### Search over pressure for a chosen density of W3MoS8 (Imm2)

At which pressure does the density of W3MoS8 (Imm2) come to 8.1 g/cm³, within 0.1 g/cm³? This was determined from LDA calculations in SIESTA. Only a fixed set of settings can be used for the runs, namely 0, 2, 4 and 8 GPa.

At 4 GPa, a value of 7.8 g/cm³ is obtained. The value so far is too low. Since pressure raises the density, the next run uses 8 GPa, which gives 8.1 g/cm³. With this, the tolerance is satisfied and the search was stopped.